For ScCuTeS (Pmm2), the question is which strain along [001] under uniaxial stress gives a minimum optical phonon frequency of 68.26 cm⁻¹, within 0.50 cm⁻¹. Calculations with r2SCAN, run in VASP, are used to answer it. Keep in mind that runs exist only for -3, -2, -1 and 0 %, so the answer must be one of these settings.

Run one is made at 0 %. It gives 74.52 cm⁻¹. The search began at one boundary of the settings, where the value proved too high. Moving to the only side left, it tries -1 % and finds 71.86 cm⁻¹.

A linear estimate from the last two results puts the target near -2.4 %. We run the closest available setting, -2 %, and obtain 68.19 cm⁻¹. Since this lies within the tolerance, the search is finished.